**Finding the strain along [0001] under uniaxial stress at which Mg3Zn2O5 (R-3m) reaches a chosen mean nearest-neighbour distance**

This part asks at which strain along [0001] under uniaxial stress the mean nearest-neighbour distance of Mg3Zn2O5 (R-3m) comes to 2.096 Å, with a tolerance of 0.001 Å. To answer this, calculations were run with rigid-ion Morse in LAMMPS 22 Jul 2025. Only a fixed set of settings is available for the runs, namely -3, -1.5, 0, +1.5 and +3 %.

The search starts at 0 %, where the result is 2.101 Å.

The current result is too high. From physics it is known that stretching a crystal usually moves its atoms apart. Following this, the next run used -1.5 % and gave 2.096 Å.

With this value inside the tolerance, the search is finished.